Looking for the right minimum direct gap among crystals that contain nitrogen

Among 11 crystals that contain nitrogen, the aim is one with a minimum direct gap of 5.80 eV, give or take 0.20 eV. The minimum direct gap is calculated with WC in GPAW 26.7.0 for one candidate after another.

For every candidate, the volume per atom is known from previous calculations:

| candidate | structure | volume per atom (Å³) |
|---|---|---|
| ScAlN2 | R-3m | 9.755 |
| Sn3N4 | I-43d | 14.584 |
| Al5InN6 | P2/m | 9.089 |
| GaSiCN | P3m1 | 10.991 |
| TiSi5N8 | F-43m | 8.807 |
| InBN2 | R3m | 10.395 |
| Al3P2N | I-4m2 | 16.493 |
| Si5PbN8 | F-43m | 9.382 |
| NaN3 | C2/m | 14.578 |
| Y2GaInN4 | P-42m | 15.586 |
| SiN2 | Pa-3 | 7.347 |

Guided by earlier results for crystals that contain nitrogen, the search relies on the finding that those with a larger volume per atom mostly show a smaller minimum direct gap.

To begin, TiSi5N8 is calculated. Its minimum direct gap is 3.17 eV. To bring the value up, a crystal with a smaller volume per atom is chosen: SiN2, at 7.347 Å³. It gives 5.71 eV. This crystal fits, and the search ends here.